Picking out one of the films that contain silicon by its density of states near the Fermi level

Out of 10 films that contain silicon, which one has a density of states near the Fermi level of 0.489 states/eV per atom within 0.020 states/eV per atom? Candidates are calculated one at a time with PBEsol in Quantum ESPRESSO 7.5 to answer this.

Earlier calculations already give the mean nearest-neighbour distance for every candidate, as listed here:

```
candidate        crystal structure                    film  mean nearest-neighbour distance (Å)
Si2GeC(11-20)                  R3m                   8.5 Å                                 2.07
ScIrSi3(100)                  I4mm                   6.1 Å                                 2.42
TiPtSiGe(100)                    –  7 Å, Pt at the surface                                 2.47
Ti2NiPtSi2(010)             P2_1/m                   5.6 Å                                 2.38
CoNi2Si6(001)                 Immm                  22.6 Å                                 2.30
TiSi2(100)                    Fddd                   3.6 Å                                 2.45
CaAl2Si2(11-20)              P-3m1                   6.2 Å                                 2.57
TiVSi3Ge(100)                   C2                   4.1 Å                                 2.49
Si3Ge2C(100)                 I-4m2                   7.2 Å                                 2.13
Cu3Si(100)                  I4/mmm                   7.2 Å                                 2.42
```

Since earlier results for films that contain silicon show that a larger mean nearest-neighbour distance mostly comes with a higher density of states near the Fermi level, that relation is used to decide which candidate to try. The first candidate is TiSi2(100), and its density of states near the Fermi level comes out at 0.642 states/eV per atom. Being too high, this calls for a candidate with a mean nearest-neighbour distance that is smaller. ScIrSi3(100), at 2.42 Å, gives 0.496 states/eV per atom. This is the one we were after, which ends the search after two runs.